Here's the question: at which share of Cd replaced by Zn does the volume per atom of MgCdTe2 (R3m) reach 34.2 Å³, to within 0.2 Å³? We answer it with PBE+D4 calculations in CP2K. Before guessing, remember that the setting can only be 0, 25, 75 and 100 %, because those are the runs we are able to do.

At 25 %, the first calculation comes out at 33.4 Å³. Since the value is below the target and one run doesn't show the direction, we add a second run at 100 %, which gives 31.0 Å³.

Wrong direction. The next run is on the other side, at 0 %, which gives 34.2 Å³. Here the result is inside the tolerance, and the search is done after three runs.